Which of 12 crystals of four elements has a volume per atom of 13.824 Å³, to within 0.500 Å³? The volume per atom is calculated with PET-OMat-S in UPET 0.3.1, one candidate at a time. The mean atomic mass of each candidate is already known and is given in the table below.

| candidate | structure | mean atomic mass (u) |
|---|---|---|
| Ga2AgAsSe2 | I-4m2 | 80.0 |
| LiAg2BN2 | I4/mmm | 43.6 |
| CoNi7Si3Ge | Pm | 52.2 |
| Ba2CdB6O12 | R-3 | 30.7 |
| NaMgGa2Ge2 | P3m1 | 55.3 |
| Ba2ZnBiAs | Ima2 | 124.8 |
| Ti3WSi3Ge | Pm | 60.5 |
| ZrTi6CrC4 | P-6m2 | 39.9 |
| ZrCo5PtGe6 | Cmm2 | 78.2 |
| Ga3In3As2N4 | Cm | 63.3 |
| AlGa4As3P2 | I-4m2 | 59.3 |
| Zr6HfVN8 | P2/m | 55.6 |

Previous results for crystals of four elements suggest that a higher mean atomic mass generally accompanies a larger volume per atom. The choice of candidate is guided by this. Take NaMgGa2Ge2 first. Its calculated volume per atom is 20.141 Å³. Too high, so a lower mean atomic mass is wanted. We take Ba2CdB6O12 (30.7 u), which yields 12.816 Å³. The straight line through the last pair of results reaches the target at a mean atomic mass of about 34.1 u. We therefore take ZrTi6CrC4, whose mean atomic mass is 39.9 u, and find 12.988 Å³. The target has not been reached, and so the next choice is LiAg2BN2, with a higher mean atomic mass (43.6 u). This gives 14.246 Å³. That matches the target of 13.824 Å³, so this crystal is the one sought.